The aim is to find the share of Cd replaced by Zn at which CdO (rock salt) has a Young's modulus of 179.0 GPa to within 3.0 GPa. Each run is a MACE-MPA-0 calculation in MACE 0.3.16. Only 0, 25, 50, 75 and 100 % can be used as settings for the runs.

We start at 25 % and obtain 126.9 GPa. The value is too low, but a single point gives no direction. At 0 % the result is 113.4 GPa. Since the value moved away from the target, the search turns to the other side, at 50 %, which gives 140.9 GPa. The change was in the right direction but too small, so the next run is at 100 %. It gives 179.2 GPa. This meets the target within the tolerance, which ends the search. The interpolated setting for exactly 179.0 GPa is about 99.7 %.